Runs with SevenNet-l3i5 in SevenNet determine at which share of Sn replaced by Si the density of GeSn (Pmma) equals 3.802 g/cm³, within 0.080 g/cm³. The available runs cover 0, 25, 50, 75 and 100 % and no other settings.

Starting at 0 %, the calculation gives 5.433 g/cm³. Because the first run already sits at an extreme setting and its value is too high, the search can only move in one direction. The next run takes 50 % and yields 4.767 g/cm³. The result moves toward the target but falls short, so we continue to 75 % and obtain 4.338 g/cm³. The direction is right, the step too small. A run further on, at 100 %, yields 3.817 g/cm³. That is within the tolerance, which ends the search after four runs.